## Screening crystals of three elements for a target effective electron mass

Calculations with r2SCAN+D3(BJ)-ATM in the unnamed code were made one candidate at a time to find which of 11 crystals of three elements had an effective electron mass of 0.339 mₑ, with a tolerance of 0.060 mₑ. The calculations started from structures that had already been relaxed with r2SCAN.

The table below lists the minimum direct gap of the candidates, taken from earlier calculations.

```
candidate  structure  minimum direct gap (eV)
Mg4Se3S5          P1                    0.763
Zr3HfO8         C222                    4.625
HfTiO4        Pmc2_1                    3.518
ZrTi3O8           Pm                    3.622
Zn5Cd2Se7        R3m                    1.321
Zr4HfO10        R-3m                    4.238
Si5GeN8          I-4                    4.469
Zn5Cd2S7         R3m                    1.964
Ca4GeN4       P2_1/c                    1.840
Al2In3P5         R3m                    1.683
Zn5Cd2Te7        R3m                    1.353
```

The selection was guided by earlier results for crystals of three elements, in which the effective electron mass was mostly larger where the minimum direct gap was larger. A first calculation, for Si5GeN8, gave an effective electron mass of 0.670 mₑ. Too high a value led to ZrTi3O8, whose minimum direct gap of 3.622 eV was smaller. The calculation gave 1.687 mₑ. The calculation for ZrTi3O8 went against the rule of thumb and led away from the target. Evidently more than the minimum direct gap mattered. The search went on. Since the result was too high, the search moved to Mg4Se3S5, a crystal with a smaller minimum direct gap of 0.763 eV. Its value was 0.265 mₑ. A linear estimate from the last two results placed the target near a minimum direct gap of 0.912 eV. The closest remaining candidate was Zn5Cd2Se7, with 1.321 eV, which gave 0.117 mₑ. For Zn5Cd2Se7, the value moved away from the target rather than toward it. This showed that the minimum direct gap did not decide everything, and the search was continued. Since the result was too low, the search moved to Ca4GeN4, a crystal with a larger minimum direct gap of 1.840 eV. Its value was 0.378 mₑ. It was thus the crystal that had been looked for, with a result matching the target of 0.339 mₑ.